### Finding the biaxial strain in the (010) plane that gives TiSiN2O (Cc) a chosen minimum direct gap

This search looks for the biaxial strain in the (010) plane at which the minimum direct gap of TiSiN2O (Cc) equals 2.754 eV, to within 0.010 eV. All runs are done with r2SCAN in VASP. The available settings are -1.2, 0, +1.2 and +2.4 %, and no others can be run.

At 0 %, the first value is 2.821 eV. That is too high. One run does not show which way to go, so a second run is made at -1.2 %. It gives 2.882 eV.

A straight line through the last two runs reaches the target at about +1.3 %. The nearest available setting is +1.2 %, which gives 2.748 eV. That meets the target within the tolerance, so the search finishes with three runs.